Which of 8 crystals of space group Pm-3m that contain oxygen has a minimum optical phonon frequency of 82 cm⁻¹, within 3 cm⁻¹? Candidates are calculated one by one, using PBEsol in CP2K.

For each candidate, the bulk modulus from previous calculations is tabulated below.

| candidate | bulk modulus (GPa) |
|---|---|
| Ba3GaO | 36.42 |
| Ca3ZnO | 48.70 |
| Ca3GaO | 53.32 |
| Ba3InO | 35.92 |
| Ca3InO | 51.66 |
| Sr3ZnO | 36.38 |
| Sr3GaO | 40.89 |
| Ca3SnO | 56.99 |

In crystals of space group Pm-3m that contain oxygen, earlier calculations show the minimum optical phonon frequency tending to be higher when the bulk modulus is higher. Candidates are chosen with this in mind.

The first calculation, for Ba3GaO, yields 23 cm⁻¹.

The value falls short of the target. We therefore moved to Ca3ZnO, whose bulk modulus is higher at 48.70 GPa, and obtained 111 cm⁻¹.

The value exceeds the target. We therefore moved to Sr3GaO, whose bulk modulus is lower at 40.89 GPa, and obtained 71 cm⁻¹.

Search closed after three runs. On the results to date and the rule used to guide the search, the required crystal should have a bulk modulus between 40.89 GPa and 48.70 GPa. None of the candidates not yet tried falls within that range. The nearest result was that of Sr3GaO, at 71 cm⁻¹.